We want the pressure at which GaIn4Sb4As (R-3m) has a density of 6.962 g/cm³, give or take 0.010 g/cm³. I used r2SCAN in VASP to find it. I can only run it at 0, 0.5, 1 and 2 GPa.

Starting at 0 GPa, I got 6.904 g/cm³.

The current value is too low. The relevant fact here is that pressure raises the density. Following it, the next setting is 1 GPa. That run gives 7.015 g/cm³.

From the last two runs, a linear estimate gives about 0.52 GPa. The closest available choice is 0.5 GPa. The result there is 6.959 g/cm³.

That is close enough to the target of 6.962 g/cm³, and I stopped there.